Task: find the pressure that gave RbHgBr3 (cubic perovskite) a change in volume per atom of -6.9 %, to within 0.4 %. The calculations were done with MACE-MPA-0 in MACE. Calculations were limited to the settings 1, 2, 3 and 4 GPa.

The first run, at 4 GPa, gave -11.9 %.

With the first run at the end of the available range and its result too low, every remaining candidate lay on one side. We took 2 GPa next and obtained -6.9 %.

The result was close enough to -6.9 %, within the tolerance, and the search stopped here.